Goal: a density of 6.21 g/cm³, within 0.10 g/cm³, among 12 crystals that contain tin. Method: r2SCAN+rVV10 in VASP, applied to one candidate after another.

The mean atomic mass is available for all candidates:

| candidate | structure | mean atomic mass (u) |
|---|---|---|
| SiSn | zinc blende | 73.40 |
| WSnSe4 | P3m1 | 103.07 |
| ZrSn3O8 | R-3 | 47.95 |
| GeSn2C2 | R3m | 66.81 |
| Ca2GeSnF8 | P4mm | 35.29 |
| Sn8Se7S | P1 | 95.91 |
| SnSe2 | P6_3/mmc | 92.22 |
| NaYSn2O6 | P4/mmm | 44.53 |
| Li7Sn2 | Cmmm | 31.78 |
| SiGe2Sn | P-4m2 | 73.01 |
| Sn3TeSe2 | C2/c | 106.95 |
| GeSnSe2 | P4/mmm | 87.32 |

For crystals that contain tin, mean atomic mass and density tend to rise together. A higher mean atomic mass mostly means a higher density. This trend steers the search.

First candidate: SiSn, with a density of 4.49 g/cm³. The result is too low. WSnSe4 has a higher mean atomic mass, namely 103.07 u. It comes out at 7.20 g/cm³. Linear estimate from the last two results: mean atomic mass about 92.23 u. Closest remaining candidate SnSe2 (92.22 u) gives 6.14 g/cm³. That crystal meets the target of 6.21 g/cm³. The search ends after three runs.